In this example we ask at which pressure the lattice parameter c of Sb2PI (P3m1) reaches 24.154 Å, within 0.040 Å. We answer the question with calculations using PBE+D3(BJ) in the unnamed code. The calculations can be carried out only at the following settings: 0, 1.5, 3, 4.5 and 6 GPa.

At 0 GPa, the calculated value is 24.473 Å. Our result is too high, and we use what is known to decide the next step. As pressure usually shortens the lattice parameters, the appropriate setting is 1.5 GPa. With it we obtain 24.148 Å. This lies within the tolerance, and we stop the search at this point.